BiSb3Te3Se3 (single layer): the strain along the line at right angles to a shortest lattice vector under uniaxial stress that gives a chosen band gap

For BiSb3Te3Se3 (single layer), the strain along the line at right angles to a shortest lattice vector under uniaxial stress is sought at which the band gap equals 0.707 eV to within 0.010 eV. The runs use PBE+D3(BJ) in SIESTA. Calculations can be done at 0, +1, +2 and +3 % and at no other setting.

At 0 %, the first run gives 0.925 eV.
A value that is too high at the outermost setting leaves a single direction open. The search therefore continues with +2 % and obtains 0.784 eV.
A straight line through the two latest results crosses the target near +3.1 %. The closest available setting is +3 %, and it yields 0.701 eV.
The result lies close enough to 0.707 eV, so the search stops after three runs.